Which of 11 crystals of space group Immm has a maximum zone-centre phonon frequency without LO shift of 462.9 cm⁻¹, within 10.0 cm⁻¹? The maximum zone-centre phonon frequency without LO shift is calculated for one candidate at a time with PET-OMat-S in UPET.

Earlier calculations give the bulk modulus for every candidate, as the following table shows.

| candidate | bulk modulus (GPa) |
|---|---|
| Zr3Hf2N5 | 242 |
| CoNi2Ge6 | 120 |
| HfTi2CN2 | 247 |
| Ti4NbN5 | 277 |
| Hf4NbN5 | 261 |
| Mg2ZnTeSe2 | 55 |
| FeCo4 | 175 |
| Zr4CrN5 | 232 |
| Ti2CrN3 | 241 |
| Y4InN5 | 149 |
| Zr4NbN5 | 249 |

Among crystals of space group Immm, a higher bulk modulus has mostly gone together with a higher maximum zone-centre phonon frequency without LO shift in earlier results. The search uses this as a guide.

Starting with Ti4NbN5, the calculated maximum zone-centre phonon frequency without LO shift is 560.9 cm⁻¹. Because the last result exceeds the target, Zr4CrN5 is taken next for its lower bulk modulus of 232 GPa. Its result is 554.7 cm⁻¹. The value is too high, so the search turns to a lower bulk modulus: FeCo4, at 175 GPa, gives 261.2 cm⁻¹. The search ends here without a match. From the results so far and the rule that guided the search, the wanted crystal should have a bulk modulus between 175 GPa and 232 GPa, but none of the untried candidates falls in that range. The closest result was that of Zr4CrN5, with 554.7 cm⁻¹.